Which of these 11 sheets that contain platinum has a band gap of 0.70 eV, within 0.04 eV? Each candidate is calculated in turn, with rev-vdW-DF2 in VASP.

Each candidate has a known mean nearest-neighbour distance from earlier work. The values are these:

```
candidate           form  mean nearest-neighbour distance (Å)
MnPtS4      single layer                               2.3508
PtO2            4 layers                               2.0467
ZnPtO2          3 layers                               2.0596
PtSnSe3S    single layer                               2.5090
PtS2            4 layers                               2.4004
ZrPtTe2S2       2 layers                               2.5543
PtTe            4 layers                               2.6220
Pt3Te2Se4       2 layers                               2.5932
TiPtTe2Se2      3 layers                               2.5566
PtSn2Se5S   single layer                               2.5782
ZrPtSe2S2       2 layers                               2.4792
```

For sheets that contain platinum, a larger mean nearest-neighbour distance mostly goes with a smaller band gap. We use this to pick the next candidate.

1. The search begins with TiPtTe2Se2, whose band gap is 0.00 eV.
2. The value falls short. The choice moves to a smaller mean nearest-neighbour distance: MnPtS4, at 2.3508 Å. It gives 0.50 eV.
3. The result is below the target. So the next pick is ZnPtO2, with a smaller mean nearest-neighbour distance of 2.0596 Å. It gives 0.70 eV.

The result is within the tolerance. The search ends with this crystal.